### What biaxial strain in the (010) plane gives NiCu8Ag6Pt (Pm) the density we are after

You wanted to know what biaxial strain in the (010) plane brings the density of NiCu8Ag6Pt (Pm) to 10.84 g/cm³, give or take 0.03 g/cm³. I ran PET-OMAD-S calculations in UPET 0.3.1 to find out. Bear in mind that the only settings available for runs are -2.4, -1.2, 0, +1.2 and +2.4 %.

At 0 %, the starting point, the result was 10.73 g/cm³.

Because stretching a crystal usually lowers its density, a value that is too low tells you which side of the range to search. I therefore went to -1.2 % and got 10.86 g/cm³. That falls within the tolerance, so no further runs were needed.